# Crystals that contain arsenic: selection by mean nearest-neighbour distance

For 14 crystals that contain arsenic, the question is which one reaches a mean nearest-neighbour distance of 1.7612 Å within 0.0300 Å. One candidate after another is calculated with PBE+D3(BJ), using VASP. The table below gives the mean atomic mass of each candidate, which is available in advance.

```
candidate          mean atomic mass (u)
Y2Bi2AsCl (P3m1)                 117.69
Sc2Bi2AsCl (P3m1)                103.04
VSbAs2Br2 (P-6m2)                 80.39
Al3As2P (I-4m2)                   43.63
InB3As2N2 (Imm2)                  40.64
As2PBr (P3m1)                     65.18
AsPS3 (C2/m)                      40.42
AlB4As5 (Fmm2)                    44.48
InAs3Se3S3 (R3m)                  67.27
B2SbAs3 (P-3m1)                   61.36
Sc2As2Te3 (R-3m)                  88.94
Zn4AsI5 (I4/mmm)                  97.09
GaIn5Bi5As (Pmm2)                146.97
In4Sb3As (P-43m)                 112.44
```

Guided by earlier results for crystals that contain arsenic, in which a higher mean atomic mass mostly came with a larger mean nearest-neighbour distance, the search picks its candidates accordingly.

1. First in line is Sc2Bi2AsCl. Its calculated mean nearest-neighbour distance is 2.8893 Å.
2. Too high a result leads to InB3As2N2, a candidate with a lower mean atomic mass (40.64 u). The calculation gives 1.7800 Å.

That crystal meets the target of 1.7612 Å, and the search stops here.